At which strain along [11-20] under uniaxial stress does the density of SiSnC2 (P6_3mc) reach 5.400 g/cm³, within 0.005 g/cm³? Calculations with PBEsol in GPAW 26.7.0 can answer this. Runs were possible at a fixed set of settings only. These were -1.5, -0.75, 0, +0.75 and +1.5 %.

At +1.5 %, the calculation gives 5.390 g/cm³.

It is known that stretching a crystal usually lowers its density. With the value too low, the search turns to +0.75 %. The result there is 5.414 g/cm³.

The best the search can offer is +1.5 %, with 5.390 g/cm³. It is not within the tolerance. The target of 5.400 g/cm³ lies between the results for the neighbouring settings +0.75 % and +1.5 %. On a straight line between those results, it would be reached at about +1.19 %.